For GaN (wurtzite), the aim was to find the pressure at which the elastic constant C33 came to 449.32 GPa, to within 3.00 GPa. This was done by calculations with PBEsol, using VASP 6.6.1. Calculations could be performed at 0, 4, 8 and 12 GPa, and at these settings alone.

The first run, at 0 GPa, gave 383.30 GPa. A value that was too low came from the first run, which had used the outermost setting. This left settings on a single side, and the run with 8 GPa that came next gave 428.31 GPa. By a linear estimate through the last two points, the target lay at about 11.7 GPa. At 12 GPa, the nearest setting that could be used, the result was 447.55 GPa. This lay within the tolerance of the target, and the search ended there after three runs.